Picking one of the crystals of space group P6_3/mmc by its formation energy

Here we ask which of 10 crystals of space group P6_3/mmc comes within 0.0500 eV/atom of a formation energy of -0.3497 eV/atom. Calculations with MACE-MPA-0 in MACE 0.3.16 are run for one candidate after another. For each candidate, the mean nearest-neighbour distance is already known from earlier calculations. The values are collected in the following table.

| candidate | mean nearest-neighbour distance (Å) |
|---|---|
| TlCuO2 | 1.961 |
| YAlRu3Si | 2.582 |
| Nb2RuC | 2.341 |
| NbNi3 | 2.544 |
| GaCuO2 | 1.909 |
| CaMg2 | 3.265 |
| Na2CdSn | 3.117 |
| InCuO2 | 1.947 |
| ZrMn2 | 2.607 |
| Zn4AlGaO7 | 1.966 |

Earlier results for crystals of space group P6_3/mmc show that those with a larger mean nearest-neighbour distance mostly have a higher formation energy as well. We use this to guide the choice among the candidates.

First up is NbNi3. Its formation energy is -0.2826 eV/atom.

The value lies above the target, so we turn to Nb2RuC, whose mean nearest-neighbour distance of 2.341 Å is smaller. It comes out at -0.3433 eV/atom.

That makes this crystal the one we wanted, and the search is done.